Calculations with PBEsol in VASP, made for one candidate at a time, are to find which of 9 crystals of space group F-43m that contain silver has a linear thermal expansion coefficient at 300 K of 21.30 ×10⁻⁶/K, within 0.40 ×10⁻⁶/K.

From earlier calculations, the formation energies of the candidates are as follows.

```
candidate  formation energy (eV/atom)
MgAgPdSn                       -0.422
LiAgPtSn                       -0.444
Li2InAg                        -0.310
Li2AgGe                        -0.345
TiAlAgIr                       -0.515
Li2AlAg                        -0.252
Li2AgSn                        -0.405
Li2AgPb                        -0.293
Na2AgSn                        -0.136
```

Among crystals of space group F-43m that contain silver, a higher formation energy has mostly gone together with a larger linear thermal expansion coefficient at 300 K in earlier results, and the choice of candidates follows this trend.

1. The search starts with Li2AgGe, which gives 22.73 ×10⁻⁶/K.
2. The result is too high. The next candidate therefore has a lower formation energy: Li2AgSn, at -0.405 eV/atom, which gives 21.78 ×10⁻⁶/K.
3. The last two results, joined by a straight line, point to a formation energy of about -0.435 eV/atom. The next candidate is LiAgPtSn, whose formation energy of -0.444 eV/atom comes closest, and it gives 15.09 ×10⁻⁶/K.
4. A straight line through the last two results suggests a formation energy near -0.408 eV/atom. MgAgPdSn, at -0.422 eV/atom, is the nearest remaining candidate and yields 21.06 ×10⁻⁶/K.

It is thus the crystal that was looked for.